The goal is a band gap of 4.41 eV, to within 0.20 eV, among 9 crystals that contain sodium. Candidates are calculated one after another with WC in Quantum ESPRESSO 7.5. Before the property calculations, each structure was relaxed with r2SCAN.

The mean atomic mass of each candidate is already known:

| candidate | structure | mean atomic mass (u) |
|---|---|---|
| Na3Ga2Tl3N6 | P-6 | 64.69 |
| NaPb3 | P4/mmm | 161.15 |
| CsK2NaCl4 | Amm2 | 46.99 |
| NaBiO3 | R3c | 55.99 |
| NaPbI3 | cubic perovskite | 122.18 |
| Na2HgSiO4 | C222_1 | 42.33 |
| Ba3NaN | P6_3/mmc | 89.80 |
| NaCNO | R3m | 16.25 |
| NaLaPb2O6 | P4/mmm | 67.23 |

The mean atomic mass serves as a guide here, since earlier results for crystals that contain sodium show that a higher mean atomic mass mostly comes with a smaller band gap.

The first candidate is CsK2NaCl4, with a band gap of 3.90 eV. Below the target. Next is Na2HgSiO4, whose mean atomic mass is lower at 42.33 u, with a result of 1.57 eV. Against the rule of thumb, the value for Na2HgSiO4 is further from the target. The mean atomic mass is clearly not the whole story. Since that is too low, NaCNO, with a lower mean atomic mass of 16.25 u, is next. Result: 4.53 eV. That is the crystal sought. Search complete after three runs.